Objective: a density of 7.063 g/cm³ ± 0.030 g/cm³ for MoTeS (P-3m1), reached by adjusting the biaxial strain in the (0001) plane. Method: PBE+D3(BJ), run in GPAW 26.7.0. No settings other than -3, -1.5, 0, +1.5 and +3 % can be run.

At 0 %, the first calculation yields 6.911 g/cm³. The result so far is too low, and stretching a crystal usually lowers its density. On that basis the search continues with -1.5 %, which returns 7.080 g/cm³. This is within tolerance of the target, and the search ends. An interpolation between the runs places exactly 7.063 g/cm³ at about -1.35 %.